### A search over the biaxial strain in its plane for the ionisation energy of CdF2 (single layer)

The ionisation energy of CdF2 (single layer) depends on the biaxial strain in its plane, and the task is to find the setting at which it equals 8.658 eV within 0.010 eV. All calculations use PBE in Quantum ESPRESSO. For this question, the available settings are 0, +1, +2 and +3 %. Runs at any setting in between cannot be made.

Starting at 0 %, the calculation returns 8.813 eV.

The search began at one of the two extreme settings, and the value obtained there was too high. This leaves only the settings on a single side as options, and +1 % was run next. It gave 8.757 eV.

The last two runs define a straight line that crosses the target at about +2.8 %. Of the available settings, +3 % is closest, and it yields 8.620 eV.

By a linear estimate from the two most recent runs, the target lies at about +2.4 %. The calculation at the nearest available setting, +2 %, gives 8.688 eV.

No available setting meets the target. The neighbouring settings +2 % and +3 % give results on either side of 8.658 eV, but both lie outside the tolerance. Of the two, +2 % comes closer, with 8.688 eV, and a linear interpolation between them places the target at about +2.4 %.